**Screening films with (100) faces by work function**

The aim is to find, among 15 films with (100) faces, a crystal whose work function comes to 3.96 eV within 0.06 eV. The work function of one candidate at a time is calculated with r2SCAN in the unnamed plane-wave code.

Values of the mean nearest-neighbour distance for all candidates, taken from earlier calculations, appear in the following table.

\begin{tabular}{lrrr}
\hline
candidate & crystal structure & film & mean nearest-neighbour distance (Å) \\
\hline
Ta6Nb(100) & C2/m & 5.1 Å & 2.715 \\
Ni2PtRu3(100) & Pmma & 3.7 Å & 2.440 \\
ThOsSi3(100) & I4mm & 8.4 Å & 2.499 \\
YPd2Ge2(100) & I4/mmm & 6.3 Å & 2.579 \\
LaMg2Zn2(100) & – & 9 Å, La at the surface & 2.733 \\
ThPt2B2C(100) & I4/mmm & 7.6 Å & 1.904 \\
BaPtSi3(100) & I4mm & 4.4 Å & 2.615 \\
Hf2TiN3(100) & P2\_1/m & 16.2 Å & 2.133 \\
Nb8Sn(100) & I4/mmm & 9.8 Å & 2.735 \\
LaMg4ScZn4(100) & – & 9 Å, Sc at the surface & 2.692 \\
ThAu2Si2(100) & I4/mmm & 4.3 Å & 2.613 \\
Ca2CuCl2O2(100) & I4/mmm & 5.7 Å & 2.301 \\
Al4CoNiRu2(100) & I4/mmm & 8.3 Å & 2.472 \\
LaYMg4Zn4(100) & – & 9 Å, Y at the surface & 2.716 \\
RuB2(100) & Pmmn & 18.5 Å & 1.912 \\
\hline
\end{tabular}

The choice of candidates followed a trend seen in earlier results for films with (100) faces, where a larger mean nearest-neighbour distance mostly comes with a smaller work function. Calculating ThPt2B2C(100) first yields a work function of 4.41 eV. Since the value lies above the target, the search moves to a larger mean nearest-neighbour distance and takes Hf2TiN3(100) (2.133 Å), which yields 3.94 eV. That result matches the target of 3.96 eV, so this crystal is the one that was sought.